The biaxial strain in the (0001) plane at which the density of MoN2 (P-6m2) reaches 7.14 g/cm³, within 0.02 g/cm³, was sought by calculations at the PBEsol level with VASP. Calculations can be performed only at the following settings: 0, +0.75, +1.5 and +2.25 %.

The starting point was 0 %, for which 7.36 g/cm³ was found. A value that is too high has been obtained up to this point. Since stretching a crystal usually lowers its density, the setting +1.5 % is selected next, and the result is 7.19 g/cm³. The last two results, joined by a straight line, place the target at about +1.94 %. At +2.25 %, the nearest setting available, 7.10 g/cm³ was obtained. No setting reaches the target within the tolerance. The target of 7.14 g/cm³ lies between the results for the neighbouring settings +1.5 % and +2.25 %, but neither result is close enough. The closest is obtained with +2.25 %, at 7.10 g/cm³. A straight line between the two results reaches the target at about +1.92 %.